This search determines the biaxial strain in its plane that brings the mean nearest-neighbour distance of HfNbS4 (single layer) to 2.5182 Å, within 0.0005 Å. Calculations use CHGNet 0.3.0 and are performed in the chgnet package. Runs are available only at the following settings: -2, -1, 0, +1 and +2 %.

Starting at -1 %, the result is 2.5101 Å. The current result is too low. It is known that stretching a crystal usually moves its atoms apart. Accordingly, 0 % is chosen next. Result: 2.5117 Å. The change was in the right direction but too small. Continuing to +1 % gives 2.5150 Å. Assuming a linear dependence between the last two runs gives +2.0 %. The closest setting available, +2 %, yields 2.5183 Å. The result agrees with the target of 2.5182 Å within the tolerance. The search is complete after four runs.